### Strain along [010] under uniaxial stress as a route to a target band gap in MgZnO2 (C2/m)

The question is at which strain along [010] under uniaxial stress the band gap of MgZnO2 (C2/m) reaches 2.68 eV, within 0.01 eV. Calculations with r2SCAN in the unnamed plane-wave code answer it. Calculations are available only at 0, +1, +2 and +3 %, so the answer must be chosen from these settings.

Starting at 0 % gives 2.75 eV. A value above the target at the extreme first setting leaves only the settings on one side. Of these, +2 % comes next and yields 2.63 eV. A linear estimate from the last two results puts the target at about +1.2 %, so the run is made at +1 %, the closest setting available, and gives 2.69 eV. With this result inside the tolerance, the search stops.

The table below lists all runs described above, in the order in which they were performed.

```
strain (%)  band gap (eV)
0                    2.75
2                    2.63
1                    2.69
```